Search among single layers for a crystal with the wanted electron affinity

We search 10 single layers for an electron affinity of 5.154 eV, within 0.100 eV, running HSE06 in VASP on a single candidate at each step. All calculations use structures relaxed beforehand with PBEsol.

Earlier calculations give the band gap of each candidate, as listed below.

| candidate | band gap (eV) |
|---|---|
| Mo3Se2S4 | 2.27 |
| MgGeI4 | 3.17 |
| AlB2N3 | 4.84 |
| Bi3SbTeSe5 | 1.21 |
| NiCl2O8 | 5.51 |
| SiAs | 2.27 |
| Zr2TeSe3 | 0.34 |
| ZrHfSe2S2 | 1.16 |
| W3MoS8 | 2.38 |
| Sb2O3 | 4.65 |

Earlier results for single layers show that those with a larger band gap mostly have a smaller electron affinity. This guides the choice of the next candidate.

The search begins with Mo3Se2S4. Its electron affinity comes out at 3.809 eV.

Too low, so we turn to Zr2TeSe3, whose band gap of 0.34 eV is smaller. It gives 5.095 eV.

This crystal matches the target of 5.154 eV, so no further candidate is needed.